This section looks for the biaxial strain in the (001) plane that brings the minimum direct gap of HBr (Cmc2_1) to 5.231 eV within 0.006 eV. Each run is an r2SCAN+D3(BJ) calculation in VASP 6.6.1. Runs can only be done at the following settings: -2.4, -1.2, 0, +1.2 and +2.4 %.

Our starting point is +1.2 %, with a result of 5.291 eV. That is too high. One run does not tell us which way to go, so we make a second run at -1.2 %, which gives 5.230 eV. This is within the tolerance of the target, so the search stops here.